For a set of 13 crystals that contain aluminium, the task is to find one with an effective electron mass of 0.297 mₑ, within 0.010 mₑ. Candidates are calculated one by one with PBE+D3(BJ) in CP2K 2026.2. The crystal structures had been relaxed with PBEsol before these calculations. For each candidate, the band gap was already available from earlier calculations:

| candidate | structure | band gap (eV) |
|---|---|---|
| LaAl2BiO6 | P4_2/mcm | 2.73 |
| Al2AsP | R3m | 1.40 |
| AlGaAsP | Pmc2_1 | 1.13 |
| Zn2Al3InO8 | R-3m | 2.81 |
| Al3InAs4 | Cc | 1.28 |
| AlGaInP3 | Cm | 1.60 |
| AlGaSbP | Cm | 0.45 |
| AlGa2InO6 | R3 | 2.63 |
| AlN | wurtzite | 4.19 |
| AlGaInN3 | P3m1 | 0.80 |
| AlGaSe3 | Cm | 0.72 |
| AlGa5As2P4 | Cm | 1.36 |
| GaAlSb2 | Cm | 0.61 |

The next candidate was chosen using a trend from earlier results for crystals that contain aluminium: a larger band gap mostly goes with a larger effective electron mass. The first candidate is Al3InAs4, and its effective electron mass comes out as 0.086 mₑ. This is too low, so a crystal with a larger band gap is next: Zn2Al3InO8, whose band gap is 2.81 eV. It gives 0.303 mₑ. This is within the tolerance, and the search ended after two runs with this crystal.